The question here is which biaxial strain in the (001) plane sets the minimum direct gap of SrTi2PbO6 (P4/mmm) to 1.930 eV, within 0.004 eV, and we answer it with PBEsol calculations in VASP 6.6.1. A relaxation with r2SCAN provides the crystal structures used here. The available settings are -0.75, 0, +0.75 and +1.5 %, and no others.

The first run, at 0 %, gives 1.999 eV. The result exceeds the target, but one run alone does not indicate the direction. A second run at +1.5 % gives 1.932 eV. This is close enough to the target of 1.930 eV, which ends the search after two runs.